For Li2O (antifluorite), we seek the shear strain between [001] and [110] that yields a mean nearest-neighbour distance of 1.9220 Å to within 0.0030 Å, by means of r2SCAN calculations in the unnamed code. The search is restricted to the discrete settings 0, +2.25, +4.5 and +6.75 %.

A first run is performed at +2.25 % and gives 1.9602 Å. With the result too high and only one point available, the trend cannot be inferred, so we also calculate at 0 %, obtaining 1.9801 Å. From a linear estimate through the last two points, the target should lie at roughly +6.6 %. At +6.75 %, the closest available setting, we obtain 1.9227 Å. Agreement with 1.9220 Å is thus achieved within the tolerance, concluding the search after three runs.

The table below collects every run reported here, in the sequence in which it was performed.

| strain (%) | mean nearest-neighbour distance (Å) |
|---|---|
| 2.25 | 1.9602 |
| 0 | 1.9801 |
| 6.75 | 1.9227 |